**Finding the biaxial strain in the (001) plane at which Ni3PdSi2Ge2 (Pm) reaches a target volume per atom**

The question is at which biaxial strain in the (001) plane the volume per atom of Ni3PdSi2Ge2 (Pm) reaches 13.257 Å³, within 0.020 Å³. This can be answered with calculations using PET-MAD-S 1.6 in UPET. Runs can be set up at -2, -1, 0, +1 and +2 %, but not at any setting other than these.

The first run, at 0 %, gives 13.361 Å³.
The value so far is too high. Since stretching a crystal usually gives it more volume, the next setting to try is -2 %, which gives 13.129 Å³.
Fitting a straight line to the last two runs gives roughly -0.9 %. Taking the nearest available setting, -1 %, the result is 13.243 Å³.
This result is close enough to 13.257 Å³, and the search ends after three runs.